The question is which share of Sc replaced by Al brings the maximum zone-centre vibration frequency of ScN (rock salt) to 636.07 cm⁻¹, within 9.00 cm⁻¹. Calculations with PBEsol in VASP answer it. The set of possible settings is limited to 0, 50, 75 and 100 %.

Run one is at 100 %. It gives 713.34 cm⁻¹.

The first setting lay at the edge of the range. The resulting value was too high. The search could only continue in one direction. It continued with 50 %. The value there is 630.41 cm⁻¹.

This meets the target of 636.07 cm⁻¹ within the tolerance. The search stops after two runs.